## Finding a crystal with a chosen lattice parameter c among crystals of space group R-3m

Which of 13 crystals of space group R-3m has a lattice parameter c of 20.007 Å, within 0.200 Å? To answer this, candidates are calculated one after another with revPBE in VASP.

For every candidate, the mean atomic mass is known beforehand, as shown below.

```
candidate	mean atomic mass (u)
ZrSi3Ge2N8	31
V2SiC	35
SiSn	73
Zr3Si3N8	34
Ta2SiC	100
Zr2SiC	56
Si3Ge3N8	30
W2SiC	102
SiGe	50
Nb2SiC	56
Si3Pb3N8	58
TiSnC2	48
Zr2Si3GeN8	32
```

Earlier results for crystals of space group R-3m show that those with a higher mean atomic mass mostly have a larger lattice parameter c. This was used to guide the choice of the next candidate.

Si3Pb3N8 is calculated first, with a result of 15.465 Å. This is too low, so a crystal with a higher mean atomic mass is next: Ta2SiC, whose mean atomic mass is 100 u. It gives 19.883 Å. The target is met by Ta2SiC, with 19.883 Å. The search took two runs.